The question was which of 10 crystals of space group R-3 had an electronic permittivity of 3.78, within 0.08. The electronic permittivity was calculated with r2SCAN in the unnamed plane-wave code, one candidate at a time.

For each candidate, the minimum direct gap was available from previous calculations, as the table shows.

```
candidate  minimum direct gap (eV)
CaGeO3                       5.096
BaTiO3                       4.022
Al3GaO6                      5.807
CaPbO3                       2.221
TaNbAg2O6                    1.984
TiZnO3                       3.506
LiSbO3                       4.014
LiBiO3                       1.949
CaSnO3                       4.101
CdSiO3                       3.246
```

For crystals of space group R-3, earlier work had found that the electronic permittivity tended to be lower when the minimum direct gap was larger. This served as a guide in choosing candidates.

The first crystal calculated was LiSbO3. Its electronic permittivity came out at 3.35.

As the value was below the target, CdSiO3 was calculated next, having a smaller minimum direct gap, 3.246 eV. It gave 3.80.

It was thus the crystal that had been looked for, with a result matching the target of 3.78.